The question was at which biaxial strain in the (0001) plane the minimum direct gap of BP (P6_3/mmc) would reach 1.272 eV, within 0.005 eV, and we answered it with HLE17 calculations in VASP 6.6.1. The structures we used had already been relaxed with r2SCAN+rVV10, a different method from the one used here. Only the settings -1.5, -0.75, 0, +0.75 and +1.5 % are admissible for the calculations.

Our first try was at +0.75 %, which came out at 1.319 eV. The value was above the target, but a single point did not show the direction, so we tried 0 % next and got 1.296 eV. From the last two runs, a linear estimate gave about -0.78 %. We could not run exactly there, so we took -0.75 % and got 1.269 eV. This was close enough to 1.272 eV, so no further runs were needed.